At which isotropic strain does the shortest interatomic distance of ScAl3 (Cu3Au type) reach 2.844 Å, to within 0.004 Å? Calculations with PBEsol in the unnamed code answer the question. The available runs cover -3, -2.4, -1.8, -1.2, -0.6 and 0 % and nothing in between.

At 0 %, the first calculation yields 2.880 Å.

So far the result is too high, and stretching the lattice lengthens the bonds. That points the search toward -1.2 %, where the value becomes 2.845 Å. This result falls inside the tolerance, and the search stops here.